This section searches for the strain along [001] under uniaxial stress that gives Ga2SbAs (P-4m2) a transverse strain of -0.162 %, with a tolerance of 0.030 %. All runs use PW91, as implemented in SIESTA 5.4.2. Calculations are available only at -1, -0.5, +0.5 and +1 %.

At -1 %, the first run yields 0.300 %. So far the value is too high. The next setting, +0.5 %, is chosen on the side indicated by the fact that a crystal that is stretched in one direction usually shrinks across it, and it gives -0.152 %. The result lies within the tolerance, so the search stops here.